A worked example: biaxial strain in the (001) plane and the mean nearest-neighbour distance of SnO (P4/nmm)

For SnO (P4/nmm), we look for the biaxial strain in the (001) plane that gives a mean nearest-neighbour distance of 2.28 Å (within 0.01 Å). Calculations with PBE+D3(BJ) in the unnamed code will tell us. Our choice is limited to 0, +1.2, +2.4 and +3.6 %. Any other setting is outside what we can compute.

Our starting point is 0 %. There the value is 2.24 Å.
So far the value is too low. Since stretching a crystal usually moves its atoms apart, the search moves to +2.4 %. That run gives 2.26 Å.
That step helped, but not enough. We take the next one in the same direction, to +3.6 %. It returns 2.28 Å.
This is close enough to the target of 2.28 Å. We stop here.